Locating the pressure at which CaS (rock salt) attains a given bulk modulus

For CaS (rock salt), the question is which pressure brings the bulk modulus to 78 GPa, within 1 GPa. This is answered by calculations with PBEsol in VASP. Runs are limited to 0, 1, 2, 3 and 4 GPa, and no intermediate settings are available.

The initial calculation at 0 GPa yields 62 GPa. At the extreme setting used first, the value was too low. Settings on one side are therefore the only ones left, and 1 GPa was tried next. It gave 66 GPa.

A linear estimate from the last two results places the target near 4.0 GPa. We therefore run at 4 GPa, the closest available setting, and obtain 78 GPa. With this, the target of 78 GPa is met within the tolerance, and the search stops here.

The following table collects all of these runs in the sequence in which they were performed.

```
pressure (GPa)  bulk modulus (GPa)
0                               62
1                               66
4                               78
```